## Looking through crystals that contain palladium for a set value of elastic constant C11

Our target is an elastic constant C11 of 333 GPa, within 9 GPa, among 11 crystals that contain palladium. The elastic constant C11 is calculated one crystal at a time with SevenNet-l3i5 in SevenNet.

We start from known values. Earlier calculations give the following volumes per atom:

| candidate | structure | volume per atom (Å³) |
|---|---|---|
| BaPd2AsP | P4mm | 22.43 |
| PdPt2Si3 | P4mm | 14.79 |
| Fe3Pd | Cu3Au type | 13.03 |
| Fe3Pd2 | P4/mmm | 13.49 |
| Zn2AgAuPd2 | P-6m2 | 15.90 |
| Ni2Pd | P-3m1 | 12.67 |
| Ni3Pd3Si2Ge | P-6 | 13.11 |
| Co12PdIr3 | P-6m2 | 12.17 |
| Co3PdPt2 | P4/mmm | 13.54 |
| AgPd2Sn | Heusler | 17.25 |
| MgPd | CsCl type | 16.22 |

We can use a trend from earlier results. For crystals that contain palladium, the elastic constant C11 is mostly lower where the volume per atom is larger.

We begin with BaPd2AsP, which gives 122 GPa. The value is too low. Going to a smaller volume per atom, the next candidate is Zn2AgAuPd2 at 15.90 Å³, giving 139 GPa. That is too low, so next we take a crystal with a smaller volume per atom: Co12PdIr3, whose volume per atom is 12.17 Å³. It gives 327 GPa. That matches 333 GPa within the tolerance, so this crystal is our answer.